Search over biaxial strain in the (10-10) plane for ScInN2 (R-3m). Target minimum direct gap: 2.28 eV within 0.04 eV. Each run is a PBE calculation in CP2K 2026.2. The input structures had been relaxed with PBEsol first. The choice is limited to -2.4, -1.2, 0, +1.2 and +2.4 %. Runs at other settings are not possible.

Run 1, at 0 %: 2.56 eV. This is too high. One run does not show which way to go, so a second run is made at -1.2 %. It gives 2.66 eV. The last two points on a straight line give about +3.4 % for the target. The run goes to +2.4 %, the nearest option, and gives 2.14 eV. Drawing a straight line through the two latest runs points to about +1.4 %. So the next run is at +1.2 %, which gives 2.36 eV. The target of 2.28 eV is not met by any setting. It lies between the results for +1.2 % and +2.4 %. Both miss the tolerance. +1.2 % gives the closest value, 2.36 eV. Interpolation suggests about +1.6 %.